Searching crystals of space group P3m1 that contain selenium for a target maximum zone-centre phonon frequency without LO shift

Find one of 8 crystals of space group P3m1 that contain selenium whose maximum zone-centre phonon frequency without LO shift is 146.1 cm⁻¹, within 3.0 cm⁻¹. You compute the candidates one after another using PET-OMAD-S in UPET 0.3.1. The following table shows, for each candidate, the bulk modulus that earlier calculations report.

| candidate | bulk modulus (GPa) |
|---|---|
| MgHg3Se2S2 | 51.8 |
| CdSnTeSe | 32.7 |
| Zn2SeS | 69.8 |
| Zn2Cd4Se3S3 | 57.8 |
| Mg3Pb3SeS5 | 61.5 |
| Zn6Te3Se2S | 55.9 |
| Cd2SeS | 54.9 |
| Hg2SeS | 53.5 |

The choice follows a trend from earlier results for crystals of space group P3m1 that contain selenium. Where the bulk modulus is higher, the maximum zone-centre phonon frequency without LO shift is mostly higher as well.

1. For Hg2SeS, the first candidate, you obtain 242.2 cm⁻¹.
2. That is too high, so the next candidate has a lower bulk modulus: CdSnTeSe, with 32.7 GPa. It gives 147.6 cm⁻¹.

That matches the target of 146.1 cm⁻¹, and the search ends after two runs.